The question is at which pressure the lattice parameter a of Si5SnPbC5 (P3m1) reaches 3.0870 Å, within 0.0010 Å. I approached it with LDA calculations in VASP. Calculations can only be run at the following settings: 0, 1, 2 and 4 GPa.

At 4 GPa, the calculation gives 3.0721 Å. At this point the result is too low. It is known that pressure usually shortens the lattice parameters, so the search moves to 2 GPa. This gives 3.0822 Å.

Linearly, the target would be reached at about 1.0 GPa. The nearest setting available is 1 GPa, and it yields 3.0876 Å. This lies within the tolerance, so the search ends here.